To find the biaxial strain in the (010) plane at which WMo3Se8 (Pmm2) has an effective hole mass of 0.808 mₑ (within 0.009 mₑ), I did a series of LDA runs with SIESTA 5.4.2. The structures had already been relaxed with PBE+D3(BJ) before any of these calculations. We can run at -1.5, -0.75, 0, +0.75 and +1.5 %, but not at anything in between or beyond those.

Starting at 0 %, I obtained 0.886 mₑ.

That is above the target. To see which way the value moves, a second run was needed, and at +0.75 % it gave 0.823 mₑ.

Still short of the target, though heading the right way, so I pushed on to +1.5 % and got 0.779 mₑ.

None of the available settings gets within the tolerance. The target of 0.808 mₑ sits between the results for +0.75 % and +1.5 %, adjacent settings, and the better of them is +0.75 % with 0.823 mₑ. A linear interpolation suggests the target would be reached at about +1.01 %.

I've listed every run below in the order it was carried out.

\begin{tabular}{lr}
\hline
strain (\%) & hole mass (mₑ) \\
\hline
0 & 0.886 \\
0.75 & 0.823 \\
1.5 & 0.779 \\
\hline
\end{tabular}